For KCoF3 (P4/mmm), we need the strain along [100] under uniaxial stress at which its volume per atom comes to 13.09 Å³ within 0.01 Å³. We find it with PBEsol runs in GPAW. Any run has to use one of -3, -2, -1 and 0 %.

First, at −1 %: 13.04 Å³. Next comes 0 %, chosen because stretching a crystal usually gives it more volume and the value so far is too low. This run gives 13.09 Å³. The target of 13.09 Å³ is thus met within the tolerance after two runs.